Tuning the mean nearest-neighbour distance of VPd3 (I4/mmm) through the biaxial strain in the (001) plane

The task was to set the biaxial strain in the (001) plane so that VPd3 (I4/mmm) had a mean nearest-neighbour distance of 2.725 Å, within 0.001 Å. Calculations with MEAM in LAMMPS 22 Jul 2025 answered it. The answer had to come from runs at -1, 0, +1 and +2 %. Those were the only settings allowed.

A first run at +1 % came out at 2.713 Å. That was too low. One run did not show which way to go, so we tried 0 %. It gave 2.719 Å.

Fitting a straight line to the last two points gave about -1.0 %. At -1 %, the nearest available setting, the value was 2.725 Å. That fell within the tolerance. No further run was needed.